## Tuning the volume per atom of Mg2IBr3 (P3m1) by pressure

Exercise: at which pressure does the volume per atom of Mg2IBr3 (P3m1) reach 25.265 Å³, within 0.100 Å³? We answer this with PET-OMat-S+D3(BJ) calculations in UPET. Consider only 0, 1, 2 and 3 GPa, since runs at any other setting are not possible here.

A first calculation at 2 GPa gives 26.009 Å³.

The current result is too high. It is known that pressure lowers the volume per atom. The search therefore moves to 3 GPa, which gives 25.305 Å³.

The value is accepted. In total, two runs were made.